Screening crystals that contain nickel for a target longitudinal speed of sound

To find a longitudinal speed of sound of 3.8 km/s within 0.1 km/s among 15 crystals that contain nickel, we calculated the candidates one at a time with PET-OMat-S in UPET. From earlier calculations, the candidates have the following values of mean nearest-neighbour distance:

```
candidate              mean nearest-neighbour distance (Å)
Mn2Fe2CoNi (P4mm)                                    2.459
Cr2NiSe4 (spinel)                                    2.383
NiAgSn2 (P-3m1)                                      2.657
MnCoNi2B2 (Cm)                                       2.116
NaSmNi4Si2 (P-6m2)                                   2.467
AlNi4Ge3 (Im-3m)                                     2.543
Fe5Ni3 (C2)                                          2.447
LaNiSb (half-Heusler)                                2.866
Al2Ni3Cu2Rh (Fmm2)                                   2.528
Fe4Co5NiRu2 (I4/mmm)                                 2.503
NiCuTe2 (P-3m1)                                      2.678
MnFe2Ni5Pd4 (Pmm2)                                   2.590
Zn3Ni (Cu3Au type)                                   2.648
CoNiF4 (Cmmm)                                        2.035
MnNi6Pt (Fm-3m)                                      2.551
```

For crystals that contain nickel, earlier results point to a rule: a larger mean nearest-neighbour distance usually means a lower longitudinal speed of sound. That guides the choice of candidates.

1. The first candidate is AlNi4Ge3, with a longitudinal speed of sound of 4.5 km/s.
2. That is too high, so next comes a crystal with a larger mean nearest-neighbour distance: NiCuTe2, at 2.678 Å. It gives 3.8 km/s.

So this is the crystal we were looking for.